### Finding the pressure that gives BN (P6_3/mmc) a chosen minimum direct gap

For BN (P6_3/mmc), the task is to find the pressure at which the minimum direct gap equals 4.285 eV to within 0.010 eV. The runs below are LDA calculations done in Elk. The crystal structures were relaxed beforehand with r2SCAN+rVV10, a different method from the one used for these calculations. You may choose only among 0, 2, 4 and 8 GPa, since no other settings can be run.

A first calculation at 8 GPa yields 4.160 eV.

The first run was made at an extreme setting, and the result was below the target. This leaves settings on one side only. We therefore try 4 GPa next and obtain 4.219 eV.

A linear estimate from the last two runs puts the target near -0.5 GPa. The nearest setting we can use is 0 GPa. It gives 4.414 eV.

From the last two runs, a linear estimate gives about 2.6 GPa. The run at 2 GPa, the nearest setting available, yields 4.291 eV.

This is within the tolerance, so the search ends after four runs.